We want to find which of 8 crystals of space group Imm2 has a density of states near the Fermi level of 1.14 states/eV per atom, within 0.02 states/eV per atom. We calculate the density of states near the Fermi level for one candidate at a time with PBE+rVV10L in VASP. For the geometry, we rely on a prior relaxation with PBE.

We already know the mean atomic mass of all candidates, as the following table shows.

<table>
<tr><th>candidate</th><th>mean atomic mass (u)</th></tr>
<tr><td>FeCoPt</td><td>103</td></tr>
<tr><td>Hf2TiCN2</td><td>74</td></tr>
<tr><td>ZrHfTiN3</td><td>60</td></tr>
<tr><td>HfTiCrN3</td><td>53</td></tr>
<tr><td>MnFePt</td><td>102</td></tr>
<tr><td>GeSn</td><td>96</td></tr>
<tr><td>HfTiMoN3</td><td>61</td></tr>
<tr><td>FeNiPt</td><td>103</td></tr>
</table>

Earlier results for crystals of space group Imm2 show that those with a higher mean atomic mass mostly have a higher density of states near the Fermi level. I use this to guide the choice.

The search opens with GeSn, which gives 0.06 states/eV per atom.

Because the result is too low, we move to a higher mean atomic mass and choose FeCoPt (103 u). Its result is 1.13 states/eV per atom.

This ends the search: FeCoPt gives 1.13 states/eV per atom, close enough to the target, after two runs.